Searching among crystals of space group I4_1/amd that contain oxygen for a given band gap

The question was which of 9 crystals of space group I4_1/amd that contain oxygen would reach a band gap of 1.720 eV, to within 0.100 eV. To answer it, the band gap was calculated for one candidate after another with PBEsol, using the unnamed code. Earlier calculations had given the mean nearest-neighbour distance for each candidate, as shown in the following table.

```
candidate  mean nearest-neighbour distance (Å)
TaBO4                                    1.565
CsTeO4                                   2.035
BaCu2O2                                  1.974
CeO2                                     2.223
BaAg2O2                                  2.154
TaAlO4                                   1.779
TaInO4                                   2.004
TaGaO4                                   1.844
HfGeO4                                   1.811
```

Earlier results for crystals of space group I4_1/amd that contain oxygen showed that those with a larger mean nearest-neighbour distance mostly had a smaller band gap, and this was used to guide the choice of candidates.

1. I started with TaGaO4, which gave 3.739 eV.
2. Because the result was too high, the search turned to a larger mean nearest-neighbour distance. CeO2, with a mean nearest-neighbour distance of 2.223 Å, gave 1.760 eV.

The result was within the tolerance, so this crystal was the one looked for.